# Al (fcc): finding the share of Al replaced by Cu that gives the wanted lattice parameter a

At what share of Al replaced by Cu does the lattice parameter a of Al (fcc) reach 3.604 Å, within 0.020 Å? We answer this with PET-OMat-S calculations in UPET 0.3.1. Only a fixed set of settings can be run: 0, 25, 75 and 100 %.

We start at 75 %. The result is 3.676 Å.
Too high. We do not yet know which way the setting should move. A second run at 25 % gives 3.918 Å.
A straight line through the last two points meets the target at roughly 90 %. So we try 100 % next. The result is 3.612 Å.
The search ends here, after three runs, since this result meets the target within the tolerance.

Below is a list of every run just described, kept in the order they were carried out.

```json
[
  {"share replaced (%)": 75, "a (Å)": 3.676},
  {"share replaced (%)": 25, "a (Å)": 3.918},
  {"share replaced (%)": 100, "a (Å)": 3.612}
]
```